Co4Ni3Cu5 (Pmm2): setting the volume per atom by adjusting the share of Ni replaced by Pt

The question was at which share of Ni replaced by Pt the volume per atom of Co4Ni3Cu5 (Pmm2) reaches 11.770 Å³, to within 0.080 Å³. I've tried to answer it with PET-OMat-S calculations in UPET 0.3.1. We can run at 0, 33.3, 66.7 and 100 %, but not at anything in between or beyond those.

A first calculation at 66.7 % came out at 12.202 Å³. Since the result is above the target and one run says nothing about the direction, I ran a second calculation at 0 %, which came to 11.217 Å³. Drawing a straight line through the last two results gives about 37 % for the target. The closest setting I could use was 33.3 %, and there the result was 11.729 Å³. So 33.3 % does the job, giving 11.729 Å³ against the target of 11.770 Å³, and it took three runs.